### Searching films with (100) faces for one with the wanted ionisation energy

My goal was to find, among 11 films with (100) faces, one whose ionisation energy comes to 3.87 eV within 0.08 eV. I ran PBEsol calculations in SIESTA for one candidate at a time.

I already had the band gap of every candidate from previous calculations, listed below.

```
candidate      crystal structure             film  band gap (eV)
BaFe2S2O(100)               Pmmn            3.8 Å          0.148
Zn3Te2Se(100)               Imm2            6.3 Å          1.901
YTaO4(100)                  P2_1           10.2 Å          2.905
Al3SbAs2(100)               Imm2            4.1 Å          1.766
Li4AgCl5(100)             I4/mmm            3.7 Å          3.263
SiGeSn(100)                 C2/m  6.2 Å, H-capped          1.062
AlIn4As5(100)              I-4m2            8.5 Å          1.067
SnO2(100)                 rutile           11.9 Å          1.335
Mg4CdS5(100)               I-4m2            8.1 Å          2.832
Cd2TeSe(100)              P4/nmm            8.3 Å          0.978
SrHfO3(100)               I4/mcm            8.6 Å          3.772
```

Earlier results for films with (100) faces show that those with a larger band gap mostly have a higher ionisation energy, so I used that to guide my choice. I began with Li4AgCl5(100) and found an ionisation energy of 5.92 eV. Too high. Next I took AlIn4As5(100), whose band gap is smaller (1.067 eV), and got 4.95 eV. That was too high. I tried BaFe2S2O(100) next, with a band gap of 0.148 eV, which is smaller, and found 3.92 eV. That makes this the crystal I was after, matching 3.87 eV closely enough.